Among 11 crystals of space group Cm, which one has a minimum optical phonon frequency of 71.4 cm⁻¹, within 4.0 cm⁻¹? PET-OMAD-S calculations in UPET are run for one candidate at a time. Earlier calculations give the bulk modulus of each candidate:

```
candidate    bulk modulus (GPa)
TaWCN                     345.0
Zn2Al5Cu3                  95.1
Cu2HgPbSeS3                62.7
Zr2AlWN4                  241.9
CdPbSe2                    56.9
Nb2MoSi4Ge2               162.4
AlIn4As4P                  58.2
MgPb3Se2S2                 51.7
Al2Ga2InSb5                47.9
Ta3WC2N2                  320.4
Si3Ge11                    69.3
```

The choice follows a trend seen in earlier results for crystals of space group Cm. There, a higher bulk modulus mostly means a higher minimum optical phonon frequency.

First candidate: CdPbSe2, with 38.0 cm⁻¹.

That is too low. So the next candidate has a higher bulk modulus: Nb2MoSi4Ge2, with 162.4 GPa. It gives 137.4 cm⁻¹.

A straight line through the last two results puts the target at a bulk modulus of about 92.3 GPa. Of the candidates left, Zn2Al5Cu3 comes nearest, with 95.1 GPa. It gives 86.4 cm⁻¹.

A straight line through the last two points meets the target near a bulk modulus of 75.3 GPa. Among those left, Si3Ge11 is nearest with 69.3 GPa. Its result is 62.2 cm⁻¹.

The search ended without a match after four runs. The results so far and the search rule place the wanted bulk modulus between 69.3 GPa and 95.1 GPa. None of the untried candidates falls in that range. The closest result was that of Si3Ge11, with 62.2 cm⁻¹.